At which biaxial strain in the (0001) plane does the density of states near the Fermi level of Zr6NiTe2 (P-62m) reach 0.587 states/eV per atom, within 0.007 states/eV per atom? We answer this with LAK calculations in VASP 6.6.1. The crystal structures had been relaxed with PBEsol before these calculations. The settings you can choose from are 0, +1.2, +2.4 and +3.6 %, and nothing in between can be run.

We start at +1.2 % and get 0.526 states/eV per atom.

The result is too low, but a single run cannot tell us which way to move. A second run at +2.4 % gives 0.585 states/eV per atom. We are within the tolerance now, so the search stops here after two runs.